Worked exercise: from a list of 10 crystals of four elements, identify one with a minimum direct gap of 0.607 eV, give or take 0.100 eV. The calculations use PBE in GPAW and are done one by one.

From earlier calculations, the formation energy of each candidate is already known, as listed below.

| candidate | structure | formation energy (eV/atom) |
|---|---|---|
| RbLaAl2As2 | Pm | -0.4863 |
| Zn2CdTeSe2 | P3m1 | -0.5813 |
| Mg5PbTe5Se | P3m1 | -0.8085 |
| HfAl2GeO6 | P4/mmm | -2.3116 |
| ZnAg2SnO4 | C2/m | -1.0127 |
| TiSi4GeN8 | F-43m | -0.7431 |
| KCuHgI4 | P222 | -0.7083 |
| CaAl4PbSe8 | P422 | -0.9961 |
| NaSrIn3P4 | P-43m | -0.3178 |
| Na2Ag2BrCl3 | Pmm2 | -1.1058 |

Previous results for crystals of four elements suggest that a higher formation energy generally accompanies a smaller minimum direct gap. The choice of candidate is guided by this. The search opens with HfAl2GeO6, which gives 2.430 eV. Too high, so a higher formation energy is wanted. We take ZnAg2SnO4 (-1.0127 eV/atom), which yields 0.560 eV. So this is the crystal we were seeking, and no further candidates need be examined.